# Tuning the lattice parameter c of NbMo (Cmmm) through the pressure

Aim: find the pressure at which NbMo (Cmmm) has a lattice parameter c of 4.482 Å, within 0.004 Å, using PBE in VASP. The only available settings are 0, 4, 8 and 16 GPa.

At 0 GPa, the first run gives 4.526 Å.

The value so far is too high. Since pressure usually shortens the lattice parameters, the next run uses 8 GPa, which gives 4.481 Å.

This meets the target of 4.482 Å within tolerance, and no further runs are needed.

By interpolation between runs, the value 4.482 Å falls at about 7.82 GPa.